### A target band gap among crystals of space group P1

The task is to find, among 11 crystals of space group P1, a crystal with a band gap of 0.85 eV, to within 0.09 eV. Each candidate is calculated separately with r2SCAN in GPAW 26.7.0.

For each candidate the formation energy is already known from previous calculations, as shown below.

| candidate | formation energy (eV/atom) |
|---|---|
| AlInCu2SeS3 | -0.7755 |
| MgZn3Cl8 | -1.5503 |
| Cu2HgPbSeS3 | -0.3061 |
| CdPb3Te2SeS | -0.5547 |
| Ge2SnS2O4 | -1.2110 |
| SiGeS3O | -0.9692 |
| AlGaIn2S6 | -0.8925 |
| CdHg5Te6 | -0.2317 |
| AlIn3As2P2 | -0.4584 |
| TiGe2S2O4 | -1.6391 |
| Al3InAs2P2 | -0.6055 |

The search is guided by earlier results for crystals of space group P1: where the formation energy is higher, the band gap is mostly smaller.

The first candidate is SiGeS3O. Its band gap comes out as 3.16 eV. The value is too high. CdHg5Te6, with a higher formation energy of -0.2317 eV/atom, comes next and gives 0.86 eV. The search ends with this crystal, which meets the target after two runs.